At which biaxial strain in the (001) plane does the mean nearest-neighbour distance of TaW6 (I4/mmm) come to 2.7756 Å, within 0.0020 Å? This is answered with calculations in VASP, using PBE. We can run calculations at the following settings only: -1.5, -0.75, 0, +0.75 and +1.5 %.

The first setting tried is 0 %. The calculation gives 2.7578 Å. The current value is too low. From physics, stretching a crystal usually moves its atoms apart. The search therefore moves to +1.5 %. This run gives 2.7763 Å. This value is close enough to 2.7756 Å. The search ends after two runs. Exactly 2.7756 Å would lie at about +1.443 %. This follows from interpolating between the runs.